For BeSnP2 (I-42d), we look for the thickness of a film with (110) faces at which the mean nearest-neighbour distance comes to 2.2234 Å within 0.0020 Å. All runs use PBEsol and are done in the unnamed code. Runs can be done at 3.8, 5.7, 7.6 and 9.5 Å, but not at any setting in between or beyond.

A first calculation at 5.7 Å yields 2.2176 Å. That is too low, and one run does not show which way to go, so a second run is made at 3.8 Å. It gives 2.1896 Å. The step made things worse, so the next run is at 9.5 Å, in the opposite direction, and gives 2.2321 Å. Since the results at 5.7 Å and 9.5 Å bracket the target, we try 7.6 Å, which lies between them, and get 2.2230 Å. That is close enough to the target of 2.2234 Å, so the search ends after four runs.